Here we search 11 crystals that contain calcium for a band gap of 1.850 eV, allowing 0.100 eV either way. Every calculation is a PBE run in FLEUR, made for one candidate before moving on. Before these calculations were made, each structure was relaxed using PBEsol.

The table lists the candidates together with their mean atomic masses, which are already known.

```
candidate,mean atomic mass (u)
SrCaZr2O6 (P4/mmm),40.6
Ca3La3Pb2 (R-3m),118.9
CaIn2Si2 (P4mm),65.2
CaNiH3 (cubic perovskite),20.4
SrCa2F6 (I4/mmm),31.3
Ca2SO (P4/mmm),32.1
Ca3BiP (Pm-3m),72.0
CaMg2BiP (P3m1),65.7
CaGaSiH (P3m1),34.7
CaHgAs (P6_3/mmc),105.2
Ca2CdSb (Amm2),78.6
```

Earlier results for crystals that contain calcium show that those with a higher mean atomic mass mostly have a smaller band gap. We use this to guide the choice.

The first candidate is CaHgAs, whose band gap comes out at 0.000 eV. That is too low, so we turn to a crystal with a lower mean atomic mass: Ca2CdSb, whose mean atomic mass is 78.6 u. It gives 0.000 eV. Since the value is too low, we choose SrCaZr2O6, with a lower mean atomic mass of 40.6 u, and obtain 3.375 eV. A straight line through the last two results puts the target at a mean atomic mass of about 57.8 u. Of the candidates left, CaIn2Si2 (65.2 u) comes nearest, and it gives 0.000 eV. After four runs, the position is as follows. The search rule and the values already obtained place the wanted mean atomic mass between 40.6 u and 65.2 u, yet no remaining candidate lies within those limits. The nearest we came was SrCaZr2O6, with 3.375 eV.